**Films with (110) faces: locating a crystal with a chosen surface energy**

The goal is a surface energy of 0.9 J/m², within 0.1 J/m². We test 11 films with (110) faces one by one, using r2SCAN in GPAW. Known values of mean nearest-neighbour distance from earlier calculations:

| candidate | crystal structure | film | mean nearest-neighbour distance (Å) |
|---|---|---|---|
| SrC2(110) | I4/mmm | 8.7 Å | 1.762 |
| BSi2As(110) | I-42d | 9.0 Å | 2.057 |
| NaBr(110) | rock salt | 10.5 Å | 2.908 |
| HfO2(110) | P4_2/mnm | 10.4 Å | 2.021 |
| CuBr(110) | zinc blende | 6.1 Å | 2.381 |
| SrCaTe2(110) | P4/mmm | 16.2 Å | 3.228 |
| SrS(110) | rock salt | 16.9 Å | 2.957 |
| CoNiSiGe(110) | Pmm2 | 8.9 Å | 2.320 |
| AlN(110) | zinc blende | 4.6 Å | 1.819 |
| VCoSi(110) | half-Heusler | 7.6 Å | 2.255 |
| TlCuSe2(110) | I-42d | 4.1 Å | 2.404 |

The choice follows a trend from earlier results for films with (110) faces: where the mean nearest-neighbour distance is larger, the surface energy is mostly lower.

The first candidate is VCoSi(110). Its surface energy comes out at 2.9 J/m².

Since the value is too high, we try SrCaTe2(110). Its mean nearest-neighbour distance of 3.228 Å is larger. The result is 0.3 J/m².

By a straight line through the last two points, the target lies near a mean nearest-neighbour distance of 3.003 Å. We take SrS(110), with 2.957 Å, and obtain 0.9 J/m².

This crystal matches the target of 0.9 J/m². No further candidates are needed.